The search covers 11 crystals that contain cobalt, with a target mean nearest-neighbour distance of 2.700 Å and a tolerance of 0.020 Å. The mean nearest-neighbour distance of one candidate at a time is calculated with PBE in VASP 6.6.1. For every candidate, the mean atomic mass is known in advance, as listed here.

```
candidate,structure,mean atomic mass (u)
SrCaCo2O4,P4/mmm,38.70
TaCoRu2,P4/mmm,110.51
Al6CoPt5,Cmmm,99.69
ZrCo2SnH6,Amm2,33.38
CoNiRu2Si8,P4mm,45.37
FeCoNi2PdPt3,Pmm2,115.48
Hf2CoNi2Si4,Imm2,71.74
MnFe2Co3,Cmmm,57.24
CoPdSe2,R-3m,80.82
CoCu2,I4/mmm,62.01
Co2NiPd,P-6m2,70.74
```

The choice of candidates follows a trend seen in earlier results for crystals that contain cobalt, where a higher mean atomic mass mostly goes with a larger mean nearest-neighbour distance. First, Al6CoPt5 is calculated. Its mean nearest-neighbour distance is 2.583 Å. The result is too low. The next candidate, TaCoRu2, has a higher mean atomic mass (110.51 u) and gives 2.700 Å. This lies inside the tolerance, which identifies this crystal as the one sought.